Mean nearest-neighbour distance of Al2O3 (R-3c) as a function of biaxial strain in the (0001) plane

Sought here is the biaxial strain in the (0001) plane at which Al2O3 (R-3c) attains a mean nearest-neighbour distance of 1.824 Å, within 0.002 Å, as calculated with rigid-ion Morse in LAMMPS 22 Jul 2025. At present, runs can be set up at -2, -1, 0, +1 and +2 % only.

A first run at 0 % results in 1.816 Å. It is known that stretching a crystal usually moves its atoms apart. As the current value is too low, the next setting is +1 %, and it gives 1.825 Å. This lies within the tolerance, and the search ends here. Between the runs, interpolation gives about +0.89 % for exactly 1.824 Å.